GaIn3P4 (P-43m): adjusting biaxial strain in the (111) plane to reach a given minimum direct gap

The question is which biaxial strain in the (111) plane gives GaIn3P4 (P-43m) a minimum direct gap of 0.461 eV, allowing a deviation of 0.020 eV. I answer it with VASP, at the PBE level. Only the settings -2.4, -1.2, 0, +1.2 and +2.4 % are open to calculation.

At 0 % the result is 0.619 eV.

Too high. To find the direction I need a second point, and at -1.2 % I obtain 0.676 eV.

From the last two runs, a straight line points to about +3.3 %. At +2.4 %, the nearest available setting, the result is 0.306 eV.

A straight line through the last two runs reaches the target at about +0.9 %. The nearest setting available is +1.2 %, which gives 0.448 eV.

With this value inside the tolerance, the search is complete after four runs.